# Adjusting the biaxial strain in the (0001) plane to obtain the required density in MgMoN2 (P6_3/mmc)

The aim is to find the biaxial strain in the (0001) plane at which the density of MgMoN2 (P6_3/mmc) reaches 6.509 g/cm³, to within 0.020 g/cm³. This is answered with PET-MAD-S 1.6 calculations in UPET 0.3.1. It should be borne in mind that the workflow permits runs at -2, -1, 0, +1 and +2 % alone.

Run one is made at 0 % and gives 6.397 g/cm³. The value so far is too low. Since stretching a crystal usually lowers its density, the next setting lies on the side this indicates, and −2 % gives 6.603 g/cm³.

On a linear estimate from the two most recent runs, the target lies near −1.1 %. A run at −1 %, the nearest available setting, gives 6.498 g/cm³. This is within tolerance of the target, so the search ends here.